For TiO2 (I4_1/amd), we look for the biaxial strain in the (001) plane that gives a band gap of 4.11 eV within 0.02 eV. The band gap is calculated with B3LYP, using Quantum ESPRESSO 7.5. All structures had first been relaxed with PBEsol. The properties were then calculated with another method. Only the following settings can be used in a run: -2, -1, 0, +1 and +2 %.

The first setting tried is 0 %, which gives 3.98 eV. This is too low. One run does not show which direction to go, so a second run is made at +1 %. It gives 3.87 eV. The linear estimate from the last two runs is about -1.2 %. At -1 %, the nearest available setting, the result is 4.10 eV. This result is within the tolerance, and the search ends after three runs.